To find a crystal with a volume per atom of 12.832 Å³ (tolerance 0.400 Å³) among 12 crystals that contain gallium, we calculated candidates individually with LAK in VASP.

The table below lists the known mean atomic mass of each candidate.

```json
[
  {"candidate": "Al2GaInSe6", "structure": "R3", "mean atomic mass (u)": 71.2},
  {"candidate": "AlGaCo2", "structure": "P4/mmm", "mean atomic mass (u)": 53.6},
  {"candidate": "Mg10GaTl", "structure": "C2", "mean atomic mass (u)": 43.1},
  {"candidate": "Ga2PN", "structure": "P-4m2", "mean atomic mass (u)": 46.1},
  {"candidate": "YScGaN3", "structure": "P3m1", "mean atomic mass (u)": 40.9},
  {"candidate": "Cr2Ga", "structure": "I4/mmm", "mean atomic mass (u)": 57.9},
  {"candidate": "Al3Ga2InP6", "structure": "P31m", "mean atomic mass (u)": 43.4},
  {"candidate": "GaAlAs2", "structure": "R-3m", "mean atomic mass (u)": 61.6},
  {"candidate": "Ga5As4P", "structure": "I-4m2", "mean atomic mass (u)": 67.9},
  {"candidate": "AlGaIn2AsP3", "structure": "Amm2", "mean atomic mass (u)": 61.8},
  {"candidate": "GaBAs2", "structure": "P-4m2", "mean atomic mass (u)": 57.6},
  {"candidate": "NbGaO4", "structure": "I-4m2", "mean atomic mass (u)": 37.8}
]
```

Earlier results for crystals that contain gallium show that those with a higher mean atomic mass mostly have a larger volume per atom, and this trend guided the choice of candidates. With Ga2PN as the first candidate, the volume per atom is 16.007 Å³. Next, NbGaO4 was chosen for its lower mean atomic mass of 37.8 u, since the previous value was too high. It yields 12.664 Å³. No other candidates were needed, because this crystal meets the target of 12.832 Å³ within the tolerance.